The aim is to find which of 11 crystals of four elements has an effective hole mass of 0.41 mₑ, within 0.04 mₑ. The effective hole mass is calculated for one candidate at a time with PBEsol in VASP.

The following table gives the band gap of every candidate. These values come from earlier calculations.

```
candidate,structure,band gap (eV)
BaTi2PbO6,I4mm,1.9
SrAl2SnO6,I-42m,0.9
NbAlPb2O6,P4/mmm,0.8
SiGe3Sn4O16,Immm,1.2
Zr4Ti3SnO16,Pmm2,1.9
BaNa2SiS4,I-42m,2.9
MgZn2Se2S,Cmc2_1,2.0
YScAl2N4,Pmmm,0.6
ScTlSeS,R3m,0.5
BaLi2GeSe4,I-42m,1.2
AlGaInN3,P2_1,1.7
```

Among crystals of four elements, a larger band gap has mostly gone together with a larger effective hole mass in earlier results, and the choice was made accordingly.

For the first candidate, BaNa2SiS4, the result is 1.23 mₑ.

The result is too high, so a crystal with a smaller band gap is chosen next: MgZn2Se2S, with 2.0 eV. It gives 0.39 mₑ.

The search ends here, as this crystal fits the target. In total, two runs were made.